### AlRu (CsCl type): biaxial strain in the plane normal to [111] required for a target pressure

Runs with PBE in the unnamed plane-wave code are used to locate the biaxial strain in the plane normal to [111] at which the pressure of AlRu (CsCl type) equals 7.6 GPa, within 0.5 GPa. Available settings for the runs: -2.5, -2.08, -1.67, -1.25, -0.83, -0.42, +0.42, +0.83, +1.25 and +1.67 %. No other values can be run.

Run 1, at -1.67 %, gives 4.8 GPa. With the value too low, -2.5 % is taken next, since stretching a crystal lowers the pressure in it. Obtained: 7.4 GPa. That meets the target 7.6 GPa within tolerance. Search stopped after two runs.